## Which of the crystals with the rutile structure has the wanted lattice parameter a

Among 9 crystals with the rutile structure, one is sought whose lattice parameter a lies within 0.030 Å of 4.972 Å. Candidates are calculated one after the other, using PBEsol in GPAW.

Known values of mean atomic mass for the candidates:

```
candidate,mean atomic mass (u)
SiO2,20.03
BaH2,46.45
HfO2,70.16
SbO2,51.25
MgF2,20.77
Ti2N,36.58
NiF2,32.23
TiH2,16.63
PtO2,75.69
```

Earlier data on crystals with the rutile structure link the mean atomic mass to the lattice parameter a. A higher mean atomic mass there mostly means a larger lattice parameter a. This directs the search.

1. First candidate: MgF2, with a lattice parameter a of 4.641 Å.
2. Below the target. The search turns to Ti2N, whose mean atomic mass is 36.58 u, a higher value. Its result is 4.909 Å.
3. The last two points, joined by a straight line, reach the target near a mean atomic mass of 40.30 u. BaH2 is the nearest candidate left (46.45 u). It gives 5.765 Å.

Search closed without a match after three runs. The results so far and the search rule put the wanted mean atomic mass between 36.58 u and 46.45 u. No untried candidate has a mean atomic mass in that interval. The closest result was that of Ti2N, at 4.909 Å.